Matching of a target net spin moment per atom within a set of crystals that contain cobalt

A net spin moment per atom of 1.2 μB, within 0.1 μB, is sought among 11 crystals that contain cobalt. For this purpose, the candidates are calculated individually with SIESTA 5.4.2 at the PBEsol level. Values of volume per atom from earlier calculations are given below for all candidates.

| candidate | volume per atom (Å³) |
|---|---|
| AlCoNiPt (Pmmm) | 12.31 |
| Co2Cu (C2/m) | 10.72 |
| Al2CoAg (P4/mmm) | 13.71 |
| LaCoPS (P4/nmm) | 17.74 |
| NaCoF3 (Cmcm) | 11.04 |
| Sc2Co2SiSn (Fmm2) | 15.70 |
| AlCoNi2 (R-3m) | 11.24 |
| Co6WMo (P-6m2) | 11.18 |
| Co2Pd (CdI2 type) | 12.01 |
| Co3Cu (P-6m2) | 10.61 |
| CoNiPtRu (Pmmm) | 12.38 |

In earlier results for crystals that contain cobalt, the volume per atom and the net spin moment per atom mostly change in opposite directions. This relation, limited to crystals that contain cobalt, served as a guide in the search.

A first calculation is performed for NaCoF3 and yields a net spin moment per atom of 0.6 μB. This result is too low, so a crystal with a smaller volume per atom is taken next: Co3Cu, with a volume per atom of 10.61 Å³. It gives 1.2 μB. As this value lies within the tolerance of the target, the search among the crystals was concluded with this candidate.